At which pressure does the density of AlGa6SbAs6 (Cm) come to 5.25 g/cm³, within 0.01 g/cm³? Calculations with LDA in SIESTA 5.4.2 are used to answer this. Calculations are available only at the following settings: 0, 1, 2 and 4 GPa.

The first run, at 0 GPa, gives 5.18 g/cm³. Because pressure raises the density, a value that is too low points the search towards 2 GPa, where the result is 5.32 g/cm³. The last two runs, joined by a straight line, point to about 1.0 GPa. The nearest setting that can be used is 1 GPa, giving 5.25 g/cm³. That is close enough to 5.25 g/cm³, and no further runs are made. In total three runs were needed.